I ask at which shear strain between [100] and [001] the mean nearest-neighbour distance of TaWMo2Se8 (Pmm2) reaches 2.5319 Å, within 0.0004 Å, and answer this with LDA calculations in SIESTA. Calculations were feasible at 0, +1.12, +2.25 and +3.38 % and at no other setting.

The initial run at 0 % gives a value of 2.5372 Å. I began at an extreme of the setting range and obtained a value above the target. That left settings on one side only, and I continued with +2.25 %, which yielded 2.5316 Å. This matches the target of 2.5319 Å within the tolerance, so I stopped the search after two runs.